Finding the share of Pb replaced by Ag that gives PbSe (rock salt) a chosen lattice parameter a

The question is this. At what share of Pb replaced by Ag does the lattice parameter a of PbSe (rock salt) reach 6.160 Å, within 0.009 Å? We answer it with MACE-MPA-0 calculations in MACE. We can only run the calculations at 0, 6.25, 12.5 and 25 %.

At 0 %, the starting point, the value is 6.229 Å. The first setting was the outermost one available. Its value was too high. So the remaining choices all lie on one side. We try 12.5 % next and obtain 6.144 Å.

Somewhere between 0 % and 12.5 % the target is reached. The next run, at 6.25 %, gives 6.188 Å. No setting meets the target. The settings 6.25 % and 12.5 % are neighbours, and 6.160 Å falls between their results. Both miss the tolerance. The nearer is 12.5 %, with 6.144 Å. Linear interpolation puts the target at roughly 10.2 %.